Picking one crystal from crystals of space group P6_3/mmc that contain copper by its maximum zone-centre phonon frequency without LO shift

Using PET-OMat-S in UPET 0.3.1, candidates from 9 crystals of space group P6_3/mmc that contain copper are calculated in turn to find a maximum zone-centre phonon frequency without LO shift of 269.5 cm⁻¹, within 20.0 cm⁻¹.

The candidates, with mean nearest-neighbour distance as known from earlier calculations:

```json
[
  {"candidate": "HfCu3", "mean nearest-neighbour distance (Å)": 2.64},
  {"candidate": "CuScO2", "mean nearest-neighbour distance (Å)": 1.91},
  {"candidate": "GaCuO2", "mean nearest-neighbour distance (Å)": 1.91},
  {"candidate": "CoCu3", "mean nearest-neighbour distance (Å)": 2.53},
  {"candidate": "CaCuSb", "mean nearest-neighbour distance (Å)": 2.82},
  {"candidate": "HfCuSn", "mean nearest-neighbour distance (Å)": 2.75},
  {"candidate": "CaCuP", "mean nearest-neighbour distance (Å)": 2.57},
  {"candidate": "Cu3Pt2", "mean nearest-neighbour distance (Å)": 2.51},
  {"candidate": "CaCuAs", "mean nearest-neighbour distance (Å)": 2.66}
]
```

The choice follows earlier results for crystals of space group P6_3/mmc that contain copper: those with a larger mean nearest-neighbour distance mostly have a lower maximum zone-centre phonon frequency without LO shift. Starting with HfCuSn: 204.3 cm⁻¹. To raise the result, the next crystal has a smaller mean nearest-neighbour distance: HfCu3, at 2.64 Å. Its calculation gives 207.0 cm⁻¹. Since the value is too low, CoCu3 is tried next for its smaller mean nearest-neighbour distance of 2.53 Å. It gives 264.4 cm⁻¹. Done. CoCu3 gives 264.4 cm⁻¹, within range of 269.5 cm⁻¹, after three runs.